**Search over biaxial strain in the (0001) plane for a target in-plane stress of GeSn (R3m)**

The aim was to find the biaxial strain in the (0001) plane at which the in-plane stress of GeSn (R3m) reached −0.63 GPa, within 0.10 GPa. This was answered with MACE-MPA-0 calculations in MACE 0.3.16. No runs were possible between or beyond the listed settings, which were -1.6, -0.8, +0.8 and +1.6 %.

The first run, at −1.6 %, gave −1.36 GPa.

The value so far was too low. Since more stretching needs more tensile stress, the next run used −0.8 %, which gave −0.64 GPa.

This was close enough to −0.63 GPa, and the search was closed after two runs.